## The elastic constant C44 of crystals of space group P6/mmm: a targeted search

We look for a crystal among 13 crystals of space group P6/mmm whose elastic constant C44 is 57 GPa, to within 3 GPa. Each candidate is calculated separately with SevenNet-l3i5, using SevenNet 0.13.0. The table below lists the mean nearest-neighbour distance of each candidate, known from earlier calculations.

```
candidate  mean nearest-neighbour distance (Å)
Ni3CuSn2                                 2.591
NbMoB4                                   2.001
Ni3Sn2Sb                                 2.652
TiCo6Si6                                 2.352
YCo3NiB                                  2.256
TiAl6Co6                                 2.458
ZrRu3B2                                  2.310
LaRu3Pb2                                 2.863
AgRu3Si2                                 2.535
HfB2                                     2.051
FeCoSn2                                  2.622
WO3                                      1.933
MgCo6Si6                                 2.364
```

Among crystals of space group P6/mmm, a larger mean nearest-neighbour distance mostly goes with a lower elastic constant C44, as earlier results show. We use this to choose which candidate to calculate. The first candidate is HfB2. Its elastic constant C44 comes out as 151 GPa. That is too high, so a crystal with a larger mean nearest-neighbour distance is next: LaRu3Pb2, with a mean nearest-neighbour distance of 2.863 Å. It gives 34 GPa. Joining the two latest results by a straight line, we expect the target near a mean nearest-neighbour distance of 2.703 Å. We take Ni3Sn2Sb, whose mean nearest-neighbour distance of 2.652 Å is nearest, and obtain 27 GPa. Against expectation, the value for Ni3Sn2Sb moved away from the target. We keep in mind that the mean nearest-neighbour distance is only a rough guide and carry on. Since we are below the target, we move to a smaller mean nearest-neighbour distance. MgCo6Si6, at 2.364 Å, gives 63 GPa. A straight line through the last two results puts the target at a mean nearest-neighbour distance of about 2.412 Å. Of the remaining candidates, TiAl6Co6 (2.458 Å) comes nearest. It gives 58 GPa. The search is complete: this is the crystal we were after, found after five runs.